I want the strain along [0001] under uniaxial stress at which the band gap of MgZnO2 (R-3m) reaches 4.718 eV, within 0.009 eV. I calculate it with G0W0@PBE in VASP. All structures had been relaxed with PBEsol first. My choice is limited to -3, -2, -1 and 0 %.

The first run, at 0 %, gives 4.530 eV. Since the first run sat at an extreme setting and gave too low a value, only one direction is left to search. The next run used -1 %. It gave 4.600 eV. Drawing a straight line through the last two results, I expect the target at about -2.7 %. At -3 %, the nearest setting, the result is 4.713 eV. This result is within the tolerance, so no further runs are needed.